Determination of the strain along [100] under uniaxial stress that yields a prescribed volume per atom in TaNb4VC2N4 (Cm)

The aim is a volume per atom of 10.521 Å³ for TaNb4VC2N4 (Cm), with a tolerance of 0.010 Å³. The required strain along [100] under uniaxial stress is located by a series of PBEsol calculations in VASP. The settings considered here are restricted to -1, 0, +1 and +2 %.

A first calculation at 0 % gives 10.491 Å³. It is known that stretching a crystal usually gives it more volume. With the current value too low, the calculation was therefore repeated at +2 %, which yielded 10.597 Å³. A straight line through the last two runs reaches the target at about +0.6 %. The nearest available setting, +1 %, gives 10.545 Å³. Between the neighbouring settings 0 % and +1 %, the computed values pass the target of 10.521 Å³, but neither is within the tolerance. The smallest deviation is found for +1 %, at 10.545 Å³. Interpolating linearly between the two gives an estimate of about +0.6 % for the target.

For reference, the runs discussed above are collected in the table below in the sequence in which they were carried out.

```
strain (%)  volume per atom (Å³)
0                         10.491
2                         10.597
1                         10.545
```